Screening crystals of three elements by band gap

The task: find one of 9 crystals of three elements whose band gap is 0.957 eV, within 0.100 eV. We calculate candidates one by one with r2SCAN+D3(BJ) in VASP.

The mean atomic mass needs no new calculation. The table shows it for each candidate.

| candidate | mean atomic mass (u) |
|---|---|
| SnPbO2 (Pmm2) | 89 |
| ZrSeS2 (Pm) | 59 |
| H8SeC13 (P2/c) | 11 |
| NaTlF2 (R-3m) | 66 |
| Sn4Se7S (Cm) | 88 |
| TaMo3Se8 (P-6m2) | 92 |
| GaAlP2 (Cm) | 40 |
| Bi2Se2S (R-3m) | 122 |
| Zn2PCl (P3m1) | 49 |

The choice follows a trend from earlier results for crystals of three elements: a higher mean atomic mass mostly comes with a smaller band gap.

First we calculate NaTlF2. We get 2.756 eV. This is too high. So we pick a crystal with a higher mean atomic mass: Bi2Se2S, with 122 u. It gives 0.607 eV. The value falls short. We choose SnPbO2, whose mean atomic mass of 89 u is lower. The calculation yields 0.318 eV. Against expectation, SnPbO2 takes us further from the target. Other factors besides the mean atomic mass matter. We keep searching. We need a higher value, so we move to a lower mean atomic mass. Sn4Se7S has 88 u and gives 0.997 eV. This is within the tolerance of the target, and the search stops after four runs.